The aim was to find the strain along [010] under uniaxial stress that brings the mean nearest-neighbour distance of Ba3Cd2As4 (C2/m) to 2.882 Å, within a tolerance of 0.001 Å, on the basis of PET-MAD-S 1.6+D3(BJ) calculations carried out in UPET. Runs can be carried out only at -3.6, -2.4, -1.2 and 0 %, with no intermediate settings.

The search starts at −2.4 % with a result of 2.868 Å. With the current value too low, the choice of the next setting follows from the fact that stretching a crystal usually moves its atoms apart. Accordingly, 0 % is calculated next and yields 2.881 Å. This value is within the tolerance, so the search ends after two runs.